**A target density among crystals of space group R-3m**

Which of 10 crystals of space group R-3m has a density of 4.81 g/cm³, within 0.20 g/cm³? The density is calculated with PBEsol in the unnamed plane-wave code, one candidate at a time. For each candidate, the mean atomic mass is already available:

| candidate | mean atomic mass (u) |
|---|---|
| In2Ni3Se2 | 80.5 |
| Br | 79.9 |
| W | 183.8 |
| Li | 6.9 |
| Ti | 47.9 |
| B4C | 11.1 |
| Y | 88.9 |
| Mg2NCl | 24.5 |
| Sn2Rh3S2 | 87.2 |
| YOF | 41.3 |

Previous results for crystals of space group R-3m suggest a link: a higher mean atomic mass mostly comes with a higher density. The choice of candidates follows this.

1. The search starts with Br, which gives 5.07 g/cm³.
2. Too high. The search moves to a lower mean atomic mass and takes Ti (47.9 u). Its result is 4.79 g/cm³.

The result meets the target value 4.81 g/cm³. This crystal is the one sought, found after two runs.